**Search for a given band gap in crystals that contain sodium**

One candidate at a time, LDA runs in FLEUR look for a crystal among 9 crystals that contain sodium with a band gap of 6.8 eV, within 0.1 eV.

Known mean atomic mass of the candidates:

| candidate | mean atomic mass (u) |
|---|---|
| NaYF4 (R-3m) | 31.31 |
| Na2Te (antifluorite) | 57.86 |
| NaAu3S2 (Fd-3m) | 113.00 |
| Na2Au (I4/mcm) | 80.98 |
| Na3Pb2 (Cmmm) | 96.67 |
| NaAg3S2 (Fd-3m) | 68.45 |
| NaAgSe (P4/nmm) | 69.94 |
| Na2ICl (R-3m) | 52.08 |
| NaZn2Al2 (I4/mmm) | 41.54 |

Among crystals that contain sodium, those whose mean atomic mass is higher have mostly shown a smaller band gap in earlier results. The search uses this as a guide.

First candidate: Na3Pb2, with a band gap of 0.0 eV. Since the result falls short of the target, the next candidate is chosen with a lower mean atomic mass. This is NaZn2Al2, with a mean atomic mass of 41.54 u, and its calculation yields 0.0 eV. To go up, the next choice is NaYF4, whose mean atomic mass of 31.31 u is lower. It gives 6.8 eV. The result meets the target of 6.8 eV, which ends the search with this crystal.